# A search for density among crystals that contain gallium

Here we search 11 crystals that contain gallium for a density of 4.7 g/cm³, to within 0.1 g/cm³. Each candidate is calculated in turn with PBE, using VASP 6.6.1. For every candidate, the mean atomic mass is known in advance, as the table shows.

| candidate | structure | mean atomic mass (u) |
|---|---|---|
| Sc3Ga2As | P6_3/mmc | 58 |
| GaSi2S2 | P4/mmm | 38 |
| La2GaP3 | I4/mmm | 73 |
| CsGa2 | cubic Laves | 91 |
| Ga3BO3 | Pm-3m | 38 |
| GaH2 | P6/mmm | 24 |
| RbGaAsO4 | F-43m | 42 |
| GaMo | CsCl type | 83 |
| GaSe3 | Im-3m | 77 |
| GaSn2 | I4/mmm | 102 |
| Ti2Ga3 | P4/m | 61 |

In earlier results for crystals that contain gallium, a higher density mostly came with a higher mean atomic mass, so the mean atomic mass serves as a guide.

We start with GaMo. Its density comes out at 9.0 g/cm³. Above target. Next is GaH2, chosen for its lower mean atomic mass (24 u), and it gives 4.7 g/cm³. This is the crystal we were looking for, found after two runs.